Screening crystals of space group C2/m by minimum direct gap

For 10 crystals of space group C2/m, mBJ calculations in VASP determine the minimum direct gap one crystal at a time until one matches 2.4 eV within 0.1 eV. The calculations start from structures already relaxed with PBEsol. Each candidate comes with a known mean atomic mass, listed below.

```
candidate      mean atomic mass (u)
Mg3ZnO4                        25.3
AlInS3                         47.6
HfSi2Ge4SnO16                  37.5
SnPb2O6                        69.9
ScInN2                         46.9
Na7LiO4                        19.3
AlInSe3                        75.7
La2YAg3O6                      65.5
AlInO3                         38.0
CdSiO3                         37.7
```

This trend holds for crystals of space group C2/m in earlier results: as the mean atomic mass gets higher, the minimum direct gap mostly gets smaller. It guides which candidate comes next.

We start with AlInS3, whose minimum direct gap comes out as 2.2 eV.

Too low, so we choose ScInN2, whose mean atomic mass is lower at 46.9 u. Its result is 2.4 eV.

The result falls within the tolerance of the target, so this crystal is the one sought, found after two runs.